The target is a mean nearest-neighbour distance of 2.690 Å for Ta3Si5 (P4/mmm), with a tolerance of 0.004 Å. We vary the pressure and calculate each setting with PET-OMat-S in UPET. We can run the calculation at 0, 5, 10 and 15 GPa, and at no other setting.

At 0 GPa, the first calculation gives 2.745 Å. The result so far is too high, and pressure usually brings the atoms closer together. On that basis the search continues with 10 GPa, which returns 2.693 Å. That is close enough to the target of 2.690 Å, and the search stops after two runs.